Using rev-vdW-DF2 in CP2K 2026.2, we search for the share of N replaced by C at which ZrHf4N5 (Immm) has a mean nearest-neighbour distance of 2.314 Å, to within 0.003 Å. Calculations are available only at 0, 20, 80 and 100 %.

Starting at 20 %, we obtain 2.254 Å. The value is too low. One run cannot indicate the direction, so we add a second run at 80 %, which gives 2.287 Å. We continue in the same direction to 100 %, since the previous step did not go far enough. This gives 2.315 Å. This result lies within the tolerance, which ends the search after three runs.